Finding the shear strain between [001] and [110] at which SnS2 (Fd-3m) reaches a target band gap

At which shear strain between [001] and [110] does the band gap of SnS2 (Fd-3m) reach 2.38 eV, within 0.01 eV? This section answers the question with DD-r2SCANH calculations in VASP. Before these calculations, all structures were relaxed with HSE06. Calculations are available only at 0, +1.2, +2.4 and +3.6 %.

At 0 %, the starting point, the value is 2.41 eV.

A value that is too high at the extreme setting of the range leaves only one direction open. The search continued with +2.4 % and obtained 2.33 eV.

A straight line through the previous two results crosses the target at about +0.9 %. Taking the nearest available setting, +1.2 %, yields 2.38 eV.

With this result inside the tolerance, the search is complete.